To find the biaxial strain in the (100) plane that brings the effective hole mass of AlIn2N3 (Cmc2_1) to 0.194 mₑ (within 0.005 mₑ), I ran a series of PBEsol calculations with Quantum ESPRESSO 7.5. The choice is limited to 0, +0.75, +1.5 and +2.25 %, so any answer has to be one of those.

At 0 % the result is 0.286 mₑ. Too high on the first try, and that try was already at one end of the range. So the remaining candidates all lie on one side, and the next run uses +1.5 %, giving 0.226 mₑ. A linear estimate from the last two runs says about +2.30 %. So the next run is at +2.25 %, the nearest available, giving 0.191 mₑ. That meets the target within the tolerance, and the search ends here.